Among 16 crystals of space group R-3m that contain nitrogen, one with a Debye temperature of 916.7 K within 20.0 K is the goal. We compute the Debye temperature candidate by candidate with PBEsol in the unnamed plane-wave code.

The table below lists the mean atomic mass of each candidate, which is already known.

```
candidate,mean atomic mass (u)
YGaN2,47
YSc2Al2N5,30
Ge5SnN8,42
Si3Ge3N8,30
Sc4AlN5,28
Hf2AlN,99
YZrN2,52
Zr3Ge3N8,43
SnN3,40
YHfN2,74
Zn2InN,65
ScHfN2,63
LaHfN2,86
Sc2AlIn2N5,42
ScInN2,47
Mg2Ni3N,40
```

Among crystals of space group R-3m that contain nitrogen, a higher mean atomic mass mostly goes with a lower Debye temperature, as earlier results show. The search uses this to pick candidates. We begin with YGaN2 and obtain 392.3 K. To raise the result, the next candidate is Sc4AlN5, whose mean atomic mass of 28 u is lower. It gives 906.2 K. With 906.2 K, Sc4AlN5 meets the target after two runs.